**AlNi (CsCl type): biaxial strain in the (001) plane required for a target minimum optical phonon frequency**

At what biaxial strain in the (001) plane does the minimum optical phonon frequency of AlNi (CsCl type) come to 289.7 cm⁻¹, within 0.6 cm⁻¹? This is settled by calculations with PET-OMat-S in UPET. Calculations are available only at -1.5, -0.75, +0.75 and +1.5 %.

Starting at +1.5 %, the result is 285.0 cm⁻¹. The value from the first run, made at an extreme setting, lies below the target. With the search thus confined to one side, −0.75 % follows and gives 295.4 cm⁻¹.

A straight line through the last two runs reaches the target at about +0.48 %. The nearest available setting, +0.75 %, gives 289.3 cm⁻¹. This falls within the tolerance, which concludes the search.

All runs are collected in the table below, in chronological order.

```
strain (%)  min. optical phonon at Γ (cm⁻¹)
1.5                                   285.0
−0.75                                 295.4
0.75                                  289.3
```